**A target bulk modulus among crystals that contain germanium**

The aim is to find which of 9 crystals that contain germanium has a bulk modulus of 68.00 GPa, within 4.00 GPa. The bulk modulus is calculated for one candidate at a time with PET-MAD-S 1.6 in UPET 0.3.1.

The table below lists the volume per atom of every candidate, taken from earlier calculations.

\begin{tabular}{lrr}
\hline
candidate & structure & volume per atom (Å³) \\
\hline
Ti4ZnGeC2 & P-6m2 & 13.38 \\
Ge2Sn3PbC2 & R3m & 22.61 \\
WMoSi3Ge & Cm & 13.73 \\
Ge3Sn & P-4m2 & 25.99 \\
BaMoGeO6 & P312 & 14.48 \\
SiGe & wurtzite & 21.41 \\
Si5GeSn2 & P3m1 & 23.59 \\
Si4Ge7Sn & P3m1 & 22.87 \\
TiTaSi3Ge & C2 & 14.52 \\
\hline
\end{tabular}

Among crystals that contain germanium, a larger volume per atom has mostly come with a lower bulk modulus in earlier results. The search used this to decide which candidate to try.

For the first candidate, BaMoGeO6, the result is 101.45 GPa.

Too high, so a crystal with a larger volume per atom is tried: SiGe, at 21.41 Å³, which gives 80.18 GPa.

A straight line through the last two results puts the target at a volume per atom of about 25.38 Å³. Of the remaining candidates, Ge3Sn comes nearest (25.99 Å³), and it gives 54.23 GPa.

A linear estimate from the last two results points to a volume per atom of about 23.56 Å³. The closest remaining candidate is Si5GeSn2, with 23.59 Å³, which gives 68.31 GPa.

The search stopped here, since this crystal gives the required value within the tolerance.